### Screening crystals of three elements by maximum zone-centre phonon frequency without LO shift

Which of 10 crystals of three elements has a maximum zone-centre phonon frequency without LO shift of 351.8 cm⁻¹, within 10.0 cm⁻¹? We calculate the maximum zone-centre phonon frequency without LO shift with PBEsol in VASP, one candidate after another.

The following table shows the bulk modulus of each candidate, taken from earlier calculations.

| candidate | bulk modulus (GPa) |
|---|---|
| Hg6SeS5 (P3m1) | 58.21 |
| CoSbS (P2_13) | 135.56 |
| ZnAlPd (half-Heusler) | 112.42 |
| GePbC2 (P-4m2) | 135.52 |
| CsGeCl3 (R3m) | 13.41 |
| LaClO (P4/nmm) | 79.88 |
| Al4Sb3P (R3m) | 58.72 |
| TaAl3Ru2 (P4mm) | 193.99 |
| MgCuSb (half-Heusler) | 74.84 |
| Zn3BeS4 (P3m1) | 81.92 |

For crystals of three elements, earlier results link a higher bulk modulus to a mostly higher maximum zone-centre phonon frequency without LO shift, and the search relies on this link. The search starts at CsGeCl3, whose maximum zone-centre phonon frequency without LO shift is 170.9 cm⁻¹. The value falls short of the target, so we move to MgCuSb, whose bulk modulus of 74.84 GPa is higher. It gives 217.3 cm⁻¹. To bring the result up, we take a crystal with a higher bulk modulus, namely ZnAlPd at 112.42 GPa. Its result is 253.7 cm⁻¹. The result is too low. A higher bulk modulus points to CoSbS, with 135.56 GPa, and the calculation gives 350.2 cm⁻¹. This crystal is the one the search looks for, so it ends here.